This section asks what biaxial strain in the (001) plane brings the mean nearest-neighbour distance of Sr2SnPbO6 (C2/m) to 2.2061 Å. A tolerance of 0.0010 Å applies, and the calculations use optB88-vdW in SIESTA. The accessible settings are limited to 0, +1.5, +3 and +4.5 %.

The first setting tried is 0 %. It gives 2.1969 Å. The value so far is too low. It is known that stretching a crystal usually moves its atoms apart. The next run therefore uses +1.5 %, which gives 2.2054 Å. With this value the target is reached within the tolerance. The search is complete.